The target is a density of 5.039 g/cm³ for In2SeS (R3m), with a tolerance of 0.006 g/cm³, and the setting to be varied is the strain along [0001] under uniaxial stress. The calculations are done with PET-OMat-S+D3(BJ) in UPET. For this question, the available settings are -1.5, -0.75, 0, +0.75 and +1.5 %. Runs at any setting in between cannot be made.

The initial run is made at 0 % and gives 5.093 g/cm³. So far the value is too high. Since stretching a crystal usually lowers its density, the next setting should lie on the side that corrects this, and +0.75 % was chosen. It gave 5.064 g/cm³. A linear estimate from the last two points puts the target at roughly +1.40 %. The next run is therefore made at +1.5 %, the nearest available setting, and gives 5.037 g/cm³. The value now agrees with the target of 5.039 g/cm³ within the tolerance, and the search is complete after three runs.